To find which of 12 crystals of space group P4mm that contain platinum has a volume per atom of 14.6 Å³ within 0.1 Å³, I calculated the volume per atom for one candidate at a time with PET-OMat-S in UPET.

The table below gives the known mean atomic mass of each candidate.

```
candidate      mean atomic mass (u)
Fe6Co6NiPt                    67.32
Ni3Pt2Ru3                    108.68
Al6Ni2PtRh3                   65.26
MnCo2Pt                       91.97
Mn4CoNi2Pt                    73.89
Co2NiPtSi2Ge2                 71.63
TiCuPtW                      122.58
TaCoPtRu                     134.01
Co3PtSi4                      60.53
Al2Ni2PtRu                    77.92
Al3AgPtRh                     81.13
Al2CuPt                       78.15
```

Looking at earlier results for crystals of space group P4mm that contain platinum, the ones with a higher mean atomic mass mostly show a larger volume per atom, so the mean atomic mass serves as a guide in the choice.

I started with Al3AgPtRh, which gives 15.0 Å³.

We are above the target, so I chose Co2NiPtSi2Ge2, which has a lower mean atomic mass (71.63 u). The calculation gives 13.1 Å³.

Drawing a straight line through the last two points, the target sits near a mean atomic mass of 79.13 u. The closest remaining crystal is Al2CuPt, at 78.15 u, which gives 14.6 Å³.

So this crystal is the one, found after three runs.